Screening crystals that contain titanium by mean nearest-neighbour distance

Goal: find, among 12 crystals that contain titanium, a crystal whose mean nearest-neighbour distance is within 0.03 Å of 2.15 Å. The mean nearest-neighbour distance of each candidate is calculated separately with PBE in SIESTA.

Known values of mean atomic mass for all candidates:

\begin{tabular}{lr}
\hline
candidate & mean atomic mass (u) \\
\hline
BaSrTi2O6 (Pm) & 41.67 \\
Ti2TaPd3Ge3 (Amm2) & 90.43 \\
TiGeSe4 (Cmmm) & 72.73 \\
Ti3Al4Pt (Pm) & 55.83 \\
Ti2TaPdSi4 (Pmmm) & 61.93 \\
Hf2TiN2 (R3m) & 86.57 \\
ZrTiMoN3 (I4mm) & 46.18 \\
ZrHfTi2N4 (R3m) & 52.68 \\
TiO2 (C2/m) & 26.62 \\
TiSiC2 (P6\_3mc) & 24.99 \\
TiZnO3 (R-3) & 32.25 \\
TiMoN2 (P-6m2) & 42.96 \\
\hline
\end{tabular}

Earlier results show a trend for crystals that contain titanium. Those whose mean atomic mass is higher mostly have a larger mean nearest-neighbour distance, and this guides the selection.

The first candidate is TiGeSe4, with a mean nearest-neighbour distance of 2.57 Å.

To bring the value down, BaSrTi2O6 is chosen for its lower mean atomic mass of 41.67 u. It yields 2.07 Å.

The last two results, on a straight line, place the target near a mean atomic mass of 46.64 u. We take ZrTiMoN3, the closest of the rest at 46.18 u, and obtain 2.13 Å.

This crystal fits the requirement within the tolerance, which completes the search after three runs.